To identify which of 12 crystals of space group Cmcm that contain oxygen has a shear modulus of 49.1 GPa within 3.0 GPa, we compute the shear modulus of individual candidates sequentially with PBEsol in the unnamed plane-wave code. Previously calculated values of the formation energy are available for all candidates and are reported in the table that follows.

```
candidate  formation energy (eV/atom)
SrCuSeO                       -1.2948
BaZnO2                        -2.0978
BaSr2O3                       -2.6691
BaInIO2                       -1.9032
K2CrO4                        -2.0438
SrCuSO                        -1.4024
MnSeO4                        -0.9432
MgSeO4                        -1.4840
BaMgSO                        -2.2682
Ti2AlO5                       -3.0583
Al2SiO5                       -2.9323
CaTeO4                        -1.6747
```

Earlier results for crystals of space group Cmcm that contain oxygen show that those with a higher formation energy mostly have a lower shear modulus. This tendency guides the choice of candidates.

1. The first candidate is Ti2AlO5, with a calculated shear modulus of 80.8 GPa.
2. The value lies above the target. The next candidate, BaZnO2, has a higher formation energy of -2.0978 eV/atom and gives 47.6 GPa.

This crystal is therefore the one sought, and the search ends after two runs.